# Which of the crystals that contain molybdenum has the desired formation energy?

The task is to find, among 10 crystals that contain molybdenum, a crystal with a formation energy of -0.487 eV/atom, give or take 0.040 eV/atom. Calculations with PBEsol, carried out in VASP 6.6.1, are made for one candidate after another.

Each candidate's mean nearest-neighbour distance is available from earlier calculations, and the table that follows sets these values side by side.

| candidate | structure | mean nearest-neighbour distance (Å) |
|---|---|---|
| PtIrRuMo3 | Amm2 | 2.711 |
| Co4RuMo3 | C2 | 2.356 |
| TaW2Mo3 | Pm | 2.707 |
| TiMo3N4 | C2/m | 2.132 |
| MoPO5 | P4/n | 1.583 |
| Nb2MoSi6 | C222 | 2.548 |
| BaMoSe4 | I4_1/a | 2.478 |
| TaW2Mo3 | Cmm2 | 2.710 |
| Ta2VMo3 | P4/mmm | 2.713 |
| TaNbAl12Mo2 | Pmmm | 2.683 |

Earlier results for crystals that contain molybdenum show that those with a larger mean nearest-neighbour distance mostly have a higher formation energy as well. This trend guides the choice of which candidate to try next.

1. For the first candidate, TaW2Mo3 (Pm), the formation energy is found to be -0.064 eV/atom.
2. That result is too high, so a crystal with a smaller mean nearest-neighbour distance comes next: BaMoSe4, whose mean nearest-neighbour distance is 2.478 Å. It gives -0.766 eV/atom.
3. Drawing a straight line through the two latest results, we expect the target near a mean nearest-neighbour distance of 2.569 Å. The closest remaining candidate is Nb2MoSi6 (2.548 Å), which yields -0.626 eV/atom.
4. From the last two points, a straight line reaches the target at a mean nearest-neighbour distance of about 2.617 Å. We therefore calculate TaNbAl12Mo2, whose mean nearest-neighbour distance of 2.683 Å is closest, and obtain -0.321 eV/atom.

At this point the search comes to an end without finding the crystal it was after. Both the guiding rule and the earlier results indicate a mean nearest-neighbour distance between 2.548 Å and 2.683 Å, but among the candidates not yet tried there is none whose mean nearest-neighbour distance lies between these bounds. The closest of the computed values was that of Nb2MoSi6, namely -0.626 eV/atom.